Among 8 films with (010) faces, which one reaches an electron affinity of 4.105 eV within 0.030 eV? SCAN calculations in GPAW 26.7.0 test one candidate at a time. Before these calculations, the structures had been relaxed with PBE. From earlier calculations, the candidates have the following values of band gap:

| candidate | crystal structure | film | band gap (eV) |
|---|---|---|---|
| YF3(010) | Pnma | 6.9 Å | 7.8 |
| Al3GaAs3P(010) | Cm | 10.0 Å | 1.1 |
| Ga3AlAs4(010) | Cm | 4.1 Å | 2.1 |
| AlGa4P5(010) | Imm2 | 9.7 Å | 1.3 |
| Al2GaAs2P(010) | Imm2 | 12.0 Å | 1.4 |
| GaIn2SbAs2(010) | Imm2 | 6.5 Å | 0.4 |
| Ga3Sb2P(010) | Imm2 | 12.7 Å | 0.4 |
| Ga3AsP2(010) | Imm2 | 17.8 Å | 1.2 |

The search is guided by a trend seen in earlier results for films with (010) faces: where the band gap is larger, the electron affinity is mostly smaller.

1. The calculation for Ga3AsP2(010) comes first and yields 4.165 eV.
2. Since the value lies above the target, Al2GaAs2P(010) is chosen next for its larger band gap of 1.4 eV. It yields 4.103 eV.

This is the crystal that was looked for, and the search stops here.